**Bulk modulus across a set of crystals that contain lead**

This section looks for a bulk modulus of 28.1 GPa, to within 6.0 GPa, among 12 crystals that contain lead. The bulk modulus of each candidate is computed separately with r2SCAN in the unnamed code.

The following table gives each candidate with its mean nearest-neighbour distance, taken from earlier calculations.

| candidate | structure | mean nearest-neighbour distance (Å) |
|---|---|---|
| Pb2SeS | P4/mmm | 3.0419 |
| RbPb2AsBr2 | P-6m2 | 3.2001 |
| PbF2 | fluorite | 2.5637 |
| Ge2SnPbSe4 | P4/mmm | 2.9467 |
| CdAg2PbTeS3 | Cm | 2.5746 |
| V6SnPb | Pm-3 | 2.5227 |
| Sr2HfPbO6 | Fm-3m | 2.2346 |
| ZrTiPb2O6 | P4mm | 2.0615 |
| RuPbO3 | cubic perovskite | 2.1456 |
| CsPbBr3 | cubic perovskite | 3.2141 |
| CsPbCl3 | cubic perovskite | 3.0743 |
| CsPbI3 | cubic perovskite | 3.4291 |

Since earlier results for crystals that contain lead mostly pair a larger mean nearest-neighbour distance with a lower bulk modulus, the candidates are chosen accordingly.

The first candidate is ZrTiPb2O6, with a bulk modulus of 107.7 GPa.

The result exceeds the target. The next candidate therefore has a larger mean nearest-neighbour distance: CdAg2PbTeS3 (2.5746 Å), which gives 48.5 GPa.

This is too high, so a crystal with a larger mean nearest-neighbour distance is next: Ge2SnPbSe4, with a mean nearest-neighbour distance of 2.9467 Å. It gives 55.4 GPa.

The result for Ge2SnPbSe4 moved away from the target, against the rule of thumb, so the mean nearest-neighbour distance is not all that counts. The search continues. Being above the target, this calls for a larger mean nearest-neighbour distance. RbPb2AsBr2, at 3.2001 Å, gives 29.4 GPa.

This crystal meets the target of 28.1 GPa within the tolerance, and the search stops.